Calculations with PBEsol in GPAW 26.7.0 are used to search 11 crystals of space group P4/nmm. The target is a minimum optical phonon frequency of 76.70 cm⁻¹, with a tolerance of 2.00 cm⁻¹. One candidate is calculated at a time.

For each candidate, the bulk modulus has already been calculated. We collect these values here.

```
candidate  bulk modulus (GPa)
KMgAs                   29.26
WSiGe                  210.29
SrCdSbF                 47.58
CsCdP                   22.73
KCdBi                   21.85
KMgBi                   21.92
WSiAs                  186.29
KLiSe                   26.64
NaLiTe                  25.05
KNaSe                   20.80
SrMgSi                  45.25
```

Earlier results suggest a rule that holds for crystals of space group P4/nmm. Where the bulk modulus is higher, the minimum optical phonon frequency is mostly higher as well. We follow this rule in choosing candidates.

1. We begin with WSiGe. The result is 125.43 cm⁻¹.
2. This is too high. The next candidate should have a lower bulk modulus. We take SrCdSbF, with a bulk modulus of 47.58 GPa. It gives 56.31 cm⁻¹.
3. The result lies below the target. We therefore turn to a crystal with a higher bulk modulus: WSiAs, at 186.29 GPa. Its value is 114.98 cm⁻¹.

This search closes without a result after three runs. Its guiding rule and the values found so far point to a bulk modulus above 47.58 GPa and below 186.29 GPa. No candidate left untried lies in that window. The best approach was 56.31 cm⁻¹, for SrCdSbF.